The pressure at which Sr2ZrNbO6 (P4/mmm) attains a given density

The task is to find the pressure that brings the density of Sr2ZrNbO6 (P4/mmm) to 5.42 g/cm³, within 0.01 g/cm³, with SevenNet-l3i5 calculations in SevenNet 0.13.0. Calculations are available only at 0, 1.5, 3, 4.5 and 6 GPa.

At 4.5 GPa, the first run yields 5.47 g/cm³. The value so far is too high. Since pressure raises the density, the next setting is 3 GPa, which gives 5.42 g/cm³. The result meets the target of 5.42 g/cm³ within the tolerance, so the search stops here.